I looked among 8 crystals that contain vanadium for a density of 15.8 g/cm³, within 0.3 g/cm³. The density was calculated for one candidate after another, with vdW-DF3-opt1 in Quantum ESPRESSO 7.5. The mean atomic mass of each candidate is already known and is listed below.

| candidate | structure | mean atomic mass (u) |
|---|---|---|
| TaV2 | cubic Laves | 94.28 |
| V3Ni2 | I4/mmm | 54.04 |
| ZrTaV4 | F-43m | 79.32 |
| TaV2Ge6 | C222 | 79.85 |
| Nb4V2C3 | P-3m1 | 56.62 |
| VW2 | I4/mmm | 139.54 |
| V3Ge | Pm-3n | 56.36 |
| Ta2V | I4/mmm | 137.61 |

For crystals that contain vanadium, earlier results indicate that a higher mean atomic mass mostly goes with a higher density, and I chose the candidates with this in mind.

For the first candidate, V3Ni2, the density is 7.6 g/cm³.

That is too low, so I turned next to a crystal with a higher mean atomic mass: VW2, whose mean atomic mass is 139.54 u. It gives 15.7 g/cm³.

I therefore take this crystal as the answer to the search, after two runs in total.